# Searching films with (110) faces that contain sulfur for a crystal of given ionisation energy

Goal: find, among 15 films with (110) faces that contain sulfur, one with an ionisation energy of 3.68 eV (±0.10 eV). Each candidate is calculated in turn with PBE in GPAW 26.7.0.

Each candidate's mean nearest-neighbour distance, from earlier calculations:

| candidate | crystal structure | film | mean nearest-neighbour distance (Å) |
|---|---|---|---|
| SiS2(110) | I-42d | 12.0 Å | 2.11 |
| Cd7Se2S5(110) | – | 15 Å, Se at the surface | 2.54 |
| ZnS(110) | zinc blende | 3.8 Å | 2.27 |
| BeS(110) | zinc blende | 15.5 Å | 2.09 |
| SrS(110) | rock salt | 8.6 Å | 2.89 |
| AgGaS2(110) | I-42d | 6.1 Å | 2.32 |
| Na2S(110) | antifluorite | 9.3 Å | 2.77 |
| AlCuS2(110) | I-42d | 3.8 Å | 2.23 |
| LiGaS2(110) | I-42d | 8.0 Å | 2.29 |
| MgSnPb4S6(110) | P2/m | 3.6 Å | 2.61 |
| BaS(110) | rock salt | 11.4 Å | 3.11 |
| Pb2SeS(110) | P4/mmm | 12.2 Å | 2.79 |
| CdS(110) | zinc blende | 14.6 Å | 2.52 |
| NaS2(110) | I-42d | 6.9 Å | 2.31 |
| GaCuS2(110) | I-42d | 9.5 Å | 2.28 |

For films with (110) faces that contain sulfur, previous calculations show mean nearest-neighbour distance and ionisation energy mostly moving in opposite directions: a larger mean nearest-neighbour distance, a lower ionisation energy. The choice follows from that.

1. First candidate SrS(110), result 4.21 eV.
2. Too high. A larger mean nearest-neighbour distance should help, so BaS(110) (3.11 Å) comes next and yields 3.72 eV.

This crystal fits, so the search stops.